# Finding a crystal of the right maximum zone-centre phonon frequency without LO shift among crystals of space group I4_1/amd

Which of the 11 crystals of space group I4_1/amd has a maximum zone-centre phonon frequency without LO shift of 235.33 cm⁻¹, within 20.00 cm⁻¹? We calculate the maximum zone-centre phonon frequency without LO shift of one candidate after another with PET-OMat-S in UPET.

From earlier calculations, the mean nearest-neighbour distance of each candidate is already known, and the values are listed below.

```
candidate  mean nearest-neighbour distance (Å)
HfCuN2                                    2.13
HfNiN2                                    2.17
YScN2                                     2.30
NiPd                                      2.63
Al2N                                      1.96
NaGdO2                                    2.34
Cr2P                                      2.32
SrAg2S2                                   2.51
BaCu2O2                                   2.01
Ti2N                                      2.06
NiAg                                      2.70
```

Within crystals of space group I4_1/amd, those with a larger mean nearest-neighbour distance have in earlier results mostly shown a lower maximum zone-centre phonon frequency without LO shift, so the mean nearest-neighbour distance serves as a guide when choosing among the candidates.

For the first candidate, NaGdO2, the calculation gives 391.39 cm⁻¹.

That is too high, so the next candidate should have a larger mean nearest-neighbour distance: NiPd, with 2.63 Å, which gives 237.56 cm⁻¹.

We have therefore found the crystal in question and can stop here.